Target: a band gap of 1.07 eV, within 0.10 eV, from a pool of 9 crystals that contain gallium. Each run covers one candidate, using BLYP in VASP. Known values of the volume per atom, taken from earlier calculations, are given for all candidates in the table.

<table>
<tr><th>candidate</th><th>structure</th><th>volume per atom (Å³)</th></tr>
<tr><td>AlGaO3</td><td>Cc</td><td>13.6</td></tr>
<tr><td>GaP</td><td>wurtzite</td><td>22.0</td></tr>
<tr><td>Ca3Ga</td><td>Fm-3m</td><td>31.4</td></tr>
<tr><td>Ga4SbAs3</td><td>P-43m</td><td>27.0</td></tr>
<tr><td>Al2GaN3</td><td>P-3m1</td><td>9.1</td></tr>
<tr><td>LiGaC</td><td>half-Heusler</td><td>10.8</td></tr>
<tr><td>GaAs</td><td>zinc blende</td><td>25.3</td></tr>
<tr><td>GaAlN2</td><td>P3m1</td><td>11.5</td></tr>
<tr><td>Al3GaO6</td><td>R3</td><td>9.3</td></tr>
</table>

For crystals that contain gallium, earlier results mostly pair a larger volume per atom with a smaller band gap. Candidates are picked with this in mind.

We start with Al3GaO6, which gives 4.40 eV. Too high. Moving to a larger volume per atom, we try GaAs (25.3 Å³) and get 0.00 eV. A linear estimate based on the last two results gives a volume per atom of about 21.4 Å³. Of the remaining crystals, GaP is closest at 22.0 Å³, and its result is 1.05 eV. Here the search ends, since this is the crystal that was looked for.